A target minimum direct gap among crystals of space group Pmma

The question was which of 8 crystals of space group Pmma reaches a minimum direct gap of 0.85 eV within 0.10 eV, and we answered it by calculating one candidate at a time with r2SCAN in GPAW 26.7.0. For each candidate the formation energy is already known from earlier calculations:

```
candidate  formation energy (eV/atom)
LuZrNO2                       -2.5840
SnSiO4                        -2.0834
YHfNO2                        -2.7847
LuHfNO2                       -2.6375
NaLaZr2O6                     -3.4782
SiGe                           0.0147
Ba2SO                         -2.4148
TiSiO4                        -3.0161
```

In earlier results for crystals of space group Pmma, the minimum direct gap was mostly smaller where the formation energy was higher. The search uses this as a guide.

The search began with NaLaZr2O6, with a result of 4.22 eV.

This is too high, so we turned to a crystal with a higher formation energy: SnSiO4, whose formation energy is -2.0834 eV/atom, gives 3.10 eV.

The result exceeds the target, so the next choice was SiGe, with its higher formation energy of 0.0147 eV/atom. It gives 0.81 eV.

This lies within the tolerance around the target of 0.85 eV, so this crystal is the one sought, found after three runs.